PBE calculations in VASP, one candidate at a time, are used to find which of 12 crystals of space group Pm has a mean nearest-neighbour distance of 2.5675 Å to within 0.0300 Å. Already available for all candidates is the mean atomic mass:

| candidate | mean atomic mass (u) |
|---|---|
| Si3Pb3N8 | 58.42 |
| HfTa3Si3Ge | 109.78 |
| ZrTa3Si4 | 93.30 |
| NiPd5SiGe2 | 84.90 |
| GaIn3As2N2 | 74.01 |
| Hf3Ti5Si8 | 62.47 |
| CoPtIr2Si4 | 93.85 |
| WSnO5 | 54.65 |
| SiGeSn4P8 | 58.81 |
| Ge4Bi3SbTe10 | 128.62 |
| TaW5N6 | 98.68 |
| Ta3Nb3C2N4 | 75.13 |

For crystals of space group Pm, earlier results link mean atomic mass and mean nearest-neighbour distance: where the mean atomic mass is higher, the mean nearest-neighbour distance is mostly larger as well. This sets the order of the search.

Ge4Bi3SbTe10 is calculated first and gives 2.8706 Å.

To bring the value down, TaW5N6 is chosen for its lower mean atomic mass (98.68 u). Result: 2.1935 Å.

Linear estimate: target near mean atomic mass 115.22 u. HfTa3Si3Ge, at 109.78 u, is closest among those left and gives 2.5518 Å.

This crystal meets the target within the tolerance. The search stops here.